Debye temperature as a selection criterion within crystals of space group C2/m

The question here is which of 10 crystals of space group C2/m has a Debye temperature of 413.2 K, within 8.0 K. The Debye temperature was calculated with MACE-MPA-0 in MACE, for one candidate at a time.

The following table lists the volume per atom of each candidate, taken from earlier calculations.

| candidate | volume per atom (Å³) |
|---|---|
| Pd3PtSi8 | 16.157 |
| ZrHfN2 | 11.949 |
| W3Si4Ge2 | 14.079 |
| Co2Cu | 11.299 |
| TaAsP | 16.897 |
| ReMo4 | 15.505 |
| InAg7O4 | 19.020 |
| Y3Sc2InN6 | 13.416 |
| Y4Hf2TiSnO14 | 12.902 |
| TaNbRe2 | 16.284 |

In earlier results for crystals of space group C2/m, the volume per atom and the Debye temperature mostly move in opposite directions, so that a larger volume per atom goes with a lower Debye temperature. We use this to pick candidates. A first calculation for Y3Sc2InN6 gives 624.2 K. This is too high, so the next candidate should have a larger volume per atom. We chose TaAsP, with a volume per atom of 16.897 Å³, which gives 378.3 K. A straight line through the last two results puts the target at a volume per atom of about 16.403 Å³. Of the candidates left, TaNbRe2 comes nearest (16.284 Å³), and it gives 360.6 K. For TaNbRe2, the value moved away from the target instead of toward it. Clearly the volume per atom is not the only factor, but the search goes on. Since the result is too low, we moved to a smaller volume per atom and calculated ReMo4 (15.505 Å³), obtaining 407.2 K. This crystal satisfies the target of 413.2 K, which ends the search.